The task is to find, among 10 films that contain oxygen, a crystal with an electron affinity of 5.028 eV within 0.100 eV. We use optB88-vdW in SIESTA and treat the candidates one by one. Earlier calculations give the mean nearest-neighbour distance of each candidate, as the following table lists.

| candidate | crystal structure | film | mean nearest-neighbour distance (Å) |
|---|---|---|---|
| BaSrPdO3(001) | – | 13 Å, Ba at the surface | 2.22 |
| MgZn3O4(10-10) | – | 11 Å, Mg at the surface | 1.95 |
| CuAgO(100) | P4_322 | 4.4 Å | 1.94 |
| HfO2(010) | P2_12_12 | 7.7 Å | 2.01 |
| CdSnO3(100) | C2/m | 11.6 Å | 2.11 |
| SrCaPdO3(001) | – | 13 Å, Ca at the surface | 2.17 |
| SiO2(100) | P4_2/mnm | 6.4 Å | 1.75 |
| ZnO(10-10) | – | 11 Å, Zn at the surface | 1.95 |
| Sr2PdO3(001) | – | 13 Å, Sr at the surface | 2.20 |
| Rh2O3(0001) | R-3c | 9.2 Å | 2.00 |

The choice of the next candidate follows a trend seen in earlier results for films that contain oxygen: a larger mean nearest-neighbour distance mostly comes with a smaller electron affinity.

1. The first candidate is Sr2PdO3(001), and its electron affinity comes out as 2.465 eV.
2. Since the result falls short of the target, the next candidate has a smaller mean nearest-neighbour distance. We take ZnO(10-10) (1.95 Å) and find 4.961 eV.

The crystal therefore satisfies the condition, and the search stops here.